### Screening of crystals of space group Immm for a given density

Candidates are taken from 14 crystals of space group Immm and calculated one by one with VASP 6.6.1 at the PBE level, until one has a density within 0.400 g/cm³ of 7.249 g/cm³. The following table lists the known mean atomic mass of each candidate.

| candidate | mean atomic mass (u) |
|---|---|
| Sc4InN5 | 36.5 |
| Sc2BN3 | 23.8 |
| BaCa2F6 | 36.8 |
| Hf2NiRu | 129.2 |
| NbAl2C3 | 30.5 |
| ZrHfB4 | 52.2 |
| ZrTi2N3 | 38.2 |
| TiSi2SnO8 | 29.2 |
| Na4AgCl5 | 37.7 |
| MgPb2SeS2 | 97.0 |
| Cs2TiAsP | 83.9 |
| Pt2Mo | 162.0 |
| MgScB4 | 18.8 |
| Hf2TiSe6 | 97.6 |

Earlier results for crystals of space group Immm show that those with a higher mean atomic mass mostly have a higher density. This guides the choice of candidates. Cs2TiAsP is calculated first. Result: 2.733 g/cm³. This is too low, so a crystal with a higher mean atomic mass is next: Hf2NiRu, with 129.2 u. It gives 12.909 g/cm³. Linear estimate from the last two results: mean atomic mass ≈ 104.0 u. Nearest remaining candidate: Hf2TiSe6 (97.6 u), result 7.152 g/cm³. This crystal is the one that was looked for.